Which of 10 sheets that contain germanium has an electron affinity of 3.82 eV, within 0.06 eV? The electron affinity is calculated for one candidate at a time. The calculations use LDA in SIESTA. The crystal structures were relaxed beforehand with rev-vdW-DF2. For each candidate, the band gap has already been calculated. The values are collected below.

```
candidate           form  band gap (eV)
Ge2SeS      single layer           1.26
GeSe        single layer           1.13
GeSnPI      single layer           1.04
GeSiO3          2 layers           3.16
GeS             3 layers           1.29
MnGeP2Se6       2 layers           0.62
Sc2Ge2S5    single layer           1.02
Sc2Ge2Se5   single layer           1.00
GeBi2Te4        2 layers           0.64
GeSnSb4Te8      2 layers           0.38
```

Earlier results cover sheets that contain germanium. In them, the electron affinity is mostly smaller where the band gap is larger. This helps decide which candidate to try.

First comes Sc2Ge2Se5. Its result is 5.17 eV. The value is too high. The next crystal, GeS, has a larger band gap: 1.29 eV. It gives 3.80 eV. The search ends with GeS. Its value of 3.80 eV meets the target.